**Search for a given elastic constant C12 among crystals of two elements**

Calculations with vdW-DF-cx in SIESTA 5.4.2, done one candidate at a time, are used to find which of 15 crystals of two elements has an elastic constant C12 of 58 GPa within 9 GPa. Below, the volume per atom of each candidate is given as found in earlier calculations.

```json
[
  {"candidate": "SnC (zinc blende)", "volume per atom (Å³)": 16.53},
  {"candidate": "NbIr3 (Cu3Au type)", "volume per atom (Å³)": 14.73},
  {"candidate": "GeSn2 (fluorite)", "volume per atom (Å³)": 28.13},
  {"candidate": "CaAl2 (P6/mmm)", "volume per atom (Å³)": 22.19},
  {"candidate": "CaS (rock salt)", "volume per atom (Å³)": 22.74},
  {"candidate": "CdS (P6_3mc)", "volume per atom (Å³)": 24.80},
  {"candidate": "Hf3N4 (Fd-3m)", "volume per atom (Å³)": 13.13},
  {"candidate": "CuIr (WC type)", "volume per atom (Å³)": 13.18},
  {"candidate": "ZrSe2 (CdI2 type)", "volume per atom (Å³)": 24.58},
  {"candidate": "ZrO2 (fluorite)", "volume per atom (Å³)": 10.97},
  {"candidate": "YAl3 (Cu3Au type)", "volume per atom (Å³)": 19.11},
  {"candidate": "TaIr3 (Cu3Au type)", "volume per atom (Å³)": 14.75},
  {"candidate": "LuS (rock salt)", "volume per atom (Å³)": 18.99},
  {"candidate": "ScIn3 (Cu3Au type)", "volume per atom (Å³)": 22.48},
  {"candidate": "NbS2 (CdI2 type)", "volume per atom (Å³)": 18.47}
]
```

Among crystals of two elements, a larger volume per atom has mostly gone with a lower elastic constant C12 in earlier results, and the search uses this to choose.

Starting with TaIr3 gives 250 GPa.

Since the result exceeds the target, CdS follows, its volume per atom being larger at 24.80 Å³. The result is 60 GPa.

Here the crystal that was looked for is found, and no further candidates are needed.